# Searching over strain along [010] under uniaxial stress for a target mean nearest-neighbour distance in Cs2MnTe2 (Ibam)

Here we search for one setting. What strain along [010] under uniaxial stress brings the mean nearest-neighbour distance of Cs2MnTe2 (Ibam) to 3.196 Å? We accept any result within 0.002 Å. The runs use MACE with MACE-MPA-0. We can only run the calculation at a fixed set of settings. These are -4.5, -3, -1.5 and 0 %.

Run one, at -4.5 %, gives 3.170 Å. So far the value is too low. Since stretching a crystal usually moves its atoms apart, the search moves to -3 %. That run gives 3.195 Å. That is within the tolerance, so the search ends.